I looked for a crystal among 12 crystals that contain indium with a band gap of 1.723 eV, within 0.060 eV, calculating the band gap for one candidate at a time with PBE in CP2K 2026.2. The structures used here are those obtained from an earlier relaxation with PBEsol.

Each candidate's mean atomic mass is known in advance, as shown in the table below.

```
candidate         mean atomic mass (u)
In4Ni7Au (P-6m2)                  88.9
AlGaIn2N4 (Pm)                    47.8
GaIn3O6 (R3)                      51.0
ScAl2In3N6 (Cm)                   44.0
Al2In3As4N (R3m)                  71.2
ScInBN3 (Cm)                      35.4
InAlSb2 (R-3m)                    96.3
In2O3 (Pbcn)                      55.5
InAuSe2 (P3m1)                   117.4
CsInTe3 (P2_1/c)                 126.1
Al5InN6 (P3m1)                    27.8
InNiAg (P3m1)                     93.8
```

In earlier results for crystals that contain indium, the ones whose mean atomic mass is higher mostly have a band gap that is smaller. This trend, which I apply only within crystals that contain indium, guided the choice. Starting with GaIn3O6, I obtain 1.354 eV. To raise the result, I turned to ScInBN3, which has a lower mean atomic mass of 35.4 u. Its result is 1.720 eV. With this result, the crystal meets the target value 1.723 eV, and no further candidates were needed.